For MnNi (Amm2), the density should be 8.69 g/cm³, within 0.01 g/cm³. Which strain along [010] under uniaxial stress gives this? PBEsol calculations in VASP are used to find out. The available settings are 0, +1, +2 and +3 %, and no others.

Start at 0 %. The result is 8.81 g/cm³. The result is too high. Recall that stretching a crystal usually lowers its density. We therefore try +2 % and get 8.73 g/cm³. Draw a straight line through the last two results. It meets the target near +3.0 %. So the next run is at +3 %, which gives 8.69 g/cm³. The result is close enough to 8.69 g/cm³. The search ends after three runs.